At which biaxial strain in the (0001) plane does the mean nearest-neighbour distance of Zr2Hf2C3N (R-3m) reach 2.3330 Å, to within 0.0030 Å? Calculations with PET-OMat-S in UPET 0.3.1 answer the question. The available runs cover -2.4, -1.2, 0, +1.2 and +2.4 % and nothing in between.

A first run at -2.4 % returns 2.2874 Å. It is known that stretching a crystal usually moves its atoms apart. With the current value too low, the search moves to 0 % and obtains 2.3117 Å. A straight line through the last two runs reaches the target at about +2.1 %. The nearest available setting is +2.4 %, which gives 2.3378 Å. The results at 0 % and +2.4 % bracket the target. A run at +1.2 %, between them, yields 2.3243 Å. None of the settings works. The target of 2.3330 Å lies between the values from +1.2 % and +2.4 %, adjacent settings that both fall outside the tolerance. Of these, +2.4 % is closer, with 2.3378 Å. Interpolating linearly, the target corresponds to about +2.0 %.

Here are all the runs from this search, in the order they were carried out.

```
strain (%)  mean nearest-neighbour distance (Å)
-2.4                                     2.2874
0                                        2.3117
2.4                                      2.3378
1.2                                      2.3243
```